Searching films that contain boron for a target minimum direct gap

This section describes a search over 12 films that contain boron. The target is a minimum direct gap of 1.9 eV, with a tolerance of 0.1 eV, and each minimum direct gap is computed with PBE in the unnamed plane-wave code, one candidate at a time.

For each candidate, the mean nearest-neighbour distance from earlier calculations is listed here.

| candidate | crystal structure | film | mean nearest-neighbour distance (Å) |
|---|---|---|---|
| LaB5C(110) | P4mm | 5.9 Å | 1.8058 |
| AlB2P3(110) | Cmc2_1 | 5.2 Å | 1.9929 |
| AlBPN(11-20) | P3m1 | 6.3 Å | 1.6985 |
| B2Te5(100) | I4/m | 12.0 Å | 2.3666 |
| GaInBAs3(11-20) | P3m1 | 7.9 Å | 2.2916 |
| BN(11-20) | wurtzite | 12.8 Å | 1.5266 |
| Al2BN3(100) | Cmc2_1 | 4.5 Å | 1.6895 |
| ScAlB2N4(010) | – | 10 Å, Sc at the surface | 1.6763 |
| AlBN2(010) | Pmc2_1 | 10.1 Å | 1.6643 |
| BAs(110) | zinc blende | 10.2 Å | 2.0488 |
| In2BSb2P(11-20) | P3m1 | 4.2 Å | 2.3781 |
| B7As2P5(110) | – | 11 Å, As at the surface | 1.9473 |

In films that contain boron, as earlier results show, the minimum direct gap mostly decreases as the mean nearest-neighbour distance becomes larger. This served as our guide in the search.

The first candidate is GaInBAs3(11-20), and its minimum direct gap comes out as 1.0 eV. Too low, so we move to a smaller mean nearest-neighbour distance. The candidate AlB2P3(110) has 1.9929 Å and gives 1.2 eV. To bring the value up, we take AlBPN(11-20), which has a smaller mean nearest-neighbour distance (1.6985 Å). This gives 1.9 eV. This is within the tolerance of the target value, so this crystal is the one we wanted and no further candidates need to be checked.